Problem: at which thickness of a film with (010) faces does the ionisation energy of GaAlAs2 (Cm) reach 5.232 eV, to within 0.006 eV? This is answered by calculations with LDA in CP2K 2026.2. The crystal structures had previously been relaxed with PBEsol. Only 4, 6, 8 and 10.1 Å may be used as settings for the runs.

We start at 4 Å and obtain 5.490 eV. The first run, at the outermost setting, gave a value that is too high. With that, the search can only move in one direction. Next comes 8 Å, with a result of 5.228 eV. This is within the tolerance of the target, so the search ends here.